**Adjusting pressure to reach a chosen volume per atom in RbLiTa2O6 (Fm-3m)**

Goal for RbLiTa2O6 (Fm-3m): find the pressure that gives a volume per atom of 12.403 Å³, to within 0.030 Å³. Runs are done in UPET at the PET-OMat-S level. Runs can be done only at 0, 2.5, 5, 7.5 and 10 GPa.

Starting at 0 GPa, the calculation gives 12.948 Å³. Current value too high. As pressure lowers the volume per atom, 5 GPa is the setting to try now. It gives 12.627 Å³.

On a linear estimate the target lies at about 8.5 GPa. The closest setting that can be run is 7.5 GPa: 12.483 Å³. A straight line through the last two runs reaches the target at about 8.9 GPa. The nearest available setting is 10 GPa, which gives 12.348 Å³. Between 7.5 GPa and 10 GPa the result passes 12.403 Å³, yet both miss the tolerance. There is no setting in between. Best available: 10 GPa, giving 12.348 Å³. By a straight line between the two, the target would be reached at roughly 9.0 GPa.